Aim: find which of 10 crystals that contain boron has a band gap of 0.9 eV, within 0.2 eV. The band gap is calculated with r2SCAN+D4 in VASP, one candidate at a time. The structures used here come from a relaxation with r2SCAN. That step came first. The candidates, with their known mean atomic mass:

| candidate | mean atomic mass (u) |
|---|---|
| Al3B5As8 (Cm) | 45.9 |
| CaBAs (C2/m) | 41.9 |
| La2B4BrClO8 (P1) | 35.3 |
| GaB2SbP2 (P3m1) | 45.8 |
| LaB2ClO4 (P-1) | 32.5 |
| Al4GaB3As8 (Cm) | 50.6 |
| B2SbAs (R3m) | 54.6 |
| BP (wurtzite) | 20.9 |
| AlB2SbP2 (P3m1) | 38.7 |
| InBSb2 (R3m) | 92.3 |

Guide for the search: in earlier results for crystals that contain boron, the band gap is mostly smaller where the mean atomic mass is higher.

1. Run 1 is for BP. It gives 1.2 eV.
2. Too high. So the next candidate has a higher mean atomic mass. This is LaB2ClO4, at 32.5 u. Result: 5.1 eV.
3. LaB2ClO4 moved the value away from the target, against the rule of thumb. The mean atomic mass alone does not decide the result. The search continues. Because the result is too high, we choose InBSb2, whose mean atomic mass of 92.3 u is higher. Its result is 0.0 eV.
4. The result is too low. Next is a crystal with a lower mean atomic mass: B2SbAs, with 54.6 u. It gives 0.8 eV.

It meets the target of 0.9 eV within the tolerance. The search stops after four runs.